Goal: a mean nearest-neighbour distance of 1.8880 Å (within 0.0010 Å) for SiC (P6_3mc), to be reached by adjusting the strain along [0001] under uniaxial stress. All runs used PBE+D3(BJ) in GPAW. Only the settings -1.5, 0, +1.5 and +3 % were available for runs.

The first run, at 0 %, gave 1.8848 Å. The value so far was too low. Since stretching a crystal usually moves its atoms apart, the next run used +3 %, on the side this pointed to, and gave 1.8921 Å. Fitting a straight line to the last two runs gave about +1.3 %. The closest setting on hand, +1.5 %, was run next and gave 1.8885 Å. The result lay within the tolerance, so the search stopped there.